Objective: identify which of 8 crystals of space group F-43m has a Debye temperature of 263 K, within 8 K. The Debye temperature is calculated for one candidate at a time with PBEsol in Quantum ESPRESSO. The candidates and their mean nearest-neighbour distance, as obtained in earlier calculations:

```
candidate,mean nearest-neighbour distance (Å)
Li2InNi,2.6485
BeMoO4,1.6393
Li2CuGe,2.5474
Li2CuSb,2.6999
Li2CuPb,2.7509
LiTiAlPd,2.6363
Sc4ZnCdO8,2.0727
Li2CuSn,2.6891
```

Among crystals of space group F-43m, a larger mean nearest-neighbour distance has mostly gone with a lower Debye temperature in earlier results. The next candidate is chosen on this basis.

For Sc4ZnCdO8, the first crystal calculated, the Debye temperature comes out as 535 K. Above target. Selecting a larger mean nearest-neighbour distance: Li2CuPb, mean nearest-neighbour distance 2.7509 Å, result 258 K. The value lies within the tolerance around the target of 263 K, so this crystal is the one sought.